Selecting from crystals that contain nickel by target mean nearest-neighbour distance

This brief searches 9 crystals that contain nickel for a mean nearest-neighbour distance of 2.5959 Å within 0.0070 Å. Candidates are calculated one by one with MACE-MPA-0 in MACE 0.3.16. The mean atomic mass of each candidate is already known and is listed below.

| candidate | mean atomic mass (u) |
|---|---|
| NiPd2Pt (R3m) | 116.65 |
| FeNiPt2 (Pmmm) | 126.17 |
| Fe2CoNi3Pt2 (C2/m) | 92.11 |
| CoNi2Cu2 (R3m) | 60.68 |
| Fe6NiCu (P4/mmm) | 57.16 |
| CoNi2Pd (Cmmm) | 70.68 |
| MnFeNiPt (Pmmm) | 91.14 |
| InNi2Ag (P4/mmm) | 85.02 |
| NiAuSnSb (P3m1) | 124.03 |

Earlier results for crystals that contain nickel show that those with a higher mean atomic mass mostly have a larger mean nearest-neighbour distance, which guides the choice. First comes NiPd2Pt. Its mean nearest-neighbour distance is 2.6368 Å. Above target. Next is Fe2CoNi3Pt2, whose mean atomic mass is lower, at 92.11 u. It returns 2.5983 Å. The result is close enough to the target, and the search among crystals stops here.